Using VASP with PBEsol, we change the biaxial strain in the (0001) plane for SiGe3O8 (R-3) until its refractive index lies within 0.005 of 2.216. Only -2.4, -1.2, 0 and +1.2 % are available as settings for the runs.

The run at 0 % comes first and returns 2.271. The value is too high, and with only one run the direction is open, so a second run is made at -2.4 %. Result: 2.215. The result is close enough to 2.216, and the search ends here. For exactly 2.216, interpolation between the runs suggests about -2.36 %.